# Finding a target shear modulus among crystals that contain arsenic

Here is how I searched the 12 crystals that contain arsenic for one with a shear modulus of 26.80 GPa, to within 1.00 GPa. Each shear modulus was calculated separately with SevenNet-l3i5 in SevenNet 0.13.0.

From earlier calculations, the formation energy of each candidate is already known, as the table below shows.

| candidate | structure | formation energy (eV/atom) |
|---|---|---|
| Al3BAs2P2 | Pmm2 | −0.35 |
| MnZnAs | P4/nmm | 0.01 |
| LaTiAsO6 | P312 | −2.54 |
| ZnHgAsBr | P3m1 | −0.28 |
| Ni4SbAsP2S4 | P1 | −0.34 |
| NiPt3As8 | R-3 | −0.46 |
| In5As4P | R3m | −0.23 |
| BaTaAsO2 | P4/mmm | −1.80 |
| AlGa3In2As6 | P3m1 | −0.31 |
| In3AsP2 | I-4m2 | −0.23 |
| LiZrSiAs | P4/nmm | −0.80 |
| RbKFe4As4 | Cmmm | −0.33 |

Among crystals that contain arsenic, a higher formation energy has mostly gone with a lower shear modulus in earlier results, which helped decide which candidate to try.

I started with MnZnAs, whose shear modulus came out at 17.04 GPa. To bring the value up, the next candidate needed a lower formation energy, so I took NiPt3As8 (−0.46 eV/atom), which gave 46.15 GPa. To bring the value down, the next candidate needed a higher formation energy, so I took In5As4P (−0.23 eV/atom), which gave 23.29 GPa. The last two results, joined by a straight line, point to a formation energy of about −0.27 eV/atom. Among the remaining crystals ZnHgAsBr is closest, with −0.28 eV/atom, and it gave 7.79 GPa. Contrary to the rule of thumb, ZnHgAsBr took the value further from the target, which shows that the formation energy does not decide everything. The search went on nonetheless. Since the result was below the target, I moved to Al3BAs2P2, with a lower formation energy of −0.35 eV/atom, and got 42.42 GPa. That is too high, so next I took a crystal with a higher formation energy: AlGa3In2As6, whose formation energy is −0.31 eV/atom. It gave 27.23 GPa. This time the result was 27.23 GPa for AlGa3In2As6, close enough to 26.80 GPa, and six runs had been enough.